Goal: find the strain along [0001] under uniaxial stress at which B2SbAs (R3m) has a phonon-limited hole mobility at 300 K across the stress of 4293 cm²/(V s) (±30 cm²/(V s)). All runs used PBEsol in Quantum ESPRESSO 7.5. For the mobility, the bands were fitted to HSE06 in VASP, and the electron–phonon couplings come from a GGA in Quantum ESPRESSO. Runs are only available at -0.75, 0, +0.75 and +1.5 %.

Starting at 0 %: 4081 cm²/(V s). That falls short, and the direction isn't clear from one run. At +0.75 % I get 4203 cm²/(V s). A straight line through the last two runs reaches the target at about +1.30 %. The nearest available setting is +1.5 %, which gives 4312 cm²/(V s). Close enough to 4293 cm²/(V s), so that ends the search after three runs.